# Finding the pressure that gives FeCo2Ni3 (C2/m) a chosen lattice parameter a

The question is which pressure brings the lattice parameter a of FeCo2Ni3 (C2/m) to 7.81 Å, within 0.01 Å. Runs with PET-OMat-S in UPET 0.3.1 are used to find it. Runs could be carried out at 0, 5, 10 and 20 GPa and at no other setting.

Starting at 0 GPa, the calculation returns 8.00 Å.

The last result was too high. The correction follows from the fact that pressure usually shortens the lattice parameters. The next run was made at 10 GPa. This gave 7.81 Å.

This value is within the tolerance. The search ends after two runs.